Among 13 crystals that contain gallium, we looked for a crystal with a formation energy of -1.8079 eV/atom, within 0.1000 eV/atom. Each candidate was calculated separately with r2SCAN in the unnamed code.

For each candidate, the volume per atom was available from previous calculations. These values are listed here.

| candidate | structure | volume per atom (Å³) |
|---|---|---|
| Ga4Sb2AsP | Cm | 25.1 |
| GaCu2 | I4/mmm | 12.5 |
| Mg3AlGaO6 | R3m | 10.8 |
| Ga6AsN5 | Cm | 12.9 |
| GaInAu2O4 | C2/m | 13.3 |
| GaInAsN | P3m1 | 19.0 |
| GaInO3 | R-3c | 10.7 |
| Ga2In2Sb3N | R3m | 27.6 |
| Al4GaAsP4 | R3m | 20.9 |
| Sc5GaN6 | P-6m2 | 13.0 |
| GaCuSiSe4 | I-4 | 23.3 |
| ZnAlGaO4 | Imma | 9.9 |
| Ga3Sb2P | P3m1 | 25.9 |

Earlier results for crystals that contain gallium showed that those with a larger volume per atom mostly had a higher formation energy, and this guided the choice of candidates.

First, GaInAu2O4 was calculated, giving a formation energy of -1.2244 eV/atom.

That was too high, so a crystal with a smaller volume per atom came next: ZnAlGaO4, whose volume per atom was 9.9 Å³. It gave -2.4472 eV/atom.

The last two results, joined by a straight line, suggested a volume per atom of about 11.7 Å³. The next run was therefore for GaCu2, at 12.5 Å³, and gave -0.0667 eV/atom.

A linear estimate from the last two results placed the target near a volume per atom of 10.6 Å³. The closest remaining candidate was GaInO3 (10.7 Å³), which gave -1.8463 eV/atom.

This was the crystal in question, found after four runs.